Candidate by candidate, GFN1-xTB calculations in tblite test 14 crystals that contain arsenic for a transverse speed of sound within 0.070 km/s of 1.761 km/s.

The following table gives the known mean atomic mass of each candidate.

```
candidate           mean atomic mass (u)
Al3Ga3As5N (Pmm2)                  56.56
Al3Ga3AsP5 (Cm)                    43.33
In3AsP2 (P-4m2)                    80.22
In3As2P (P6_3mc)                   87.55
GaInAsP (Pmm2)                     72.61
Al4As2PN (R3m)                     37.84
Al3AsP2 (P3m1)                     36.30
Al3Ga3AsP5 (Pmm2)                  43.33
Ga5SbAs3P (R3m)                    72.61
Al3Ga3SbAs5 (P3m1)                 65.54
AlAs (Pa-3)                        50.95
Al8AsP7 (Cm)                       31.72
Al4AsP3 (Pmm2)                     34.47
Al2AsP (P-6m2)                     39.96
```

Earlier results for crystals that contain arsenic show that those with a higher mean atomic mass mostly have a lower transverse speed of sound. This trend guides the choice of candidates.

We begin with Al4As2PN, which gives 2.773 km/s. Since the value lies above the target, we choose Al3Ga3SbAs5 for its higher mean atomic mass, 65.54 u. Its result is 2.250 km/s. To bring the value down, we try In3AsP2, with a mean atomic mass of 80.22 u, which is higher. It returns 1.988 km/s. That is too high, so we pick a crystal with a higher mean atomic mass: In3As2P, with 87.55 u. It gives 1.764 km/s. This crystal fits the target, and the search finishes after four runs.